The pressure at which Zn3SeS2 (P6_3mc) reaches a target band gap

At which pressure does the band gap of Zn3SeS2 (P6_3mc) come to 2.242 eV, within 0.020 eV? Calculations with r2SCAN, run in GPAW, are used to find out. These calculations start from structures that had already been relaxed with PBEsol. Calculations are available only at 0, 2, 4, 6 and 8 GPa.

At 6 GPa, the first calculation gives 2.543 eV. The result exceeds the target, and a second point is needed to see which way to go. At 4 GPa the value is 2.453 eV.

A linear estimate from the last two runs puts the target at roughly -0.7 GPa. The closest setting available is 0 GPa, and it gives 2.247 eV. That is close enough to the target of 2.242 eV, and the search stops after three runs.